For FeNiB2 (Pmc2_1), the task is to locate the strain along [010] under uniaxial stress that gives a transverse strain of −0.25 %, with a tolerance of 0.05 %. The runs are done with PBEsol in VASP 6.6.1. The calculations can only be run at the following settings: -1.6, -0.8, +0.8 and +1.6 %.

Our first run is at +1.6 %. It gives −0.50 %.

Our current result is too low. We know from physics that a crystal that is stretched in one direction usually shrinks across it. This points to +0.8 % as the next setting, and the calculation gives −0.25 %. This agrees with the target within the tolerance, which concludes the search.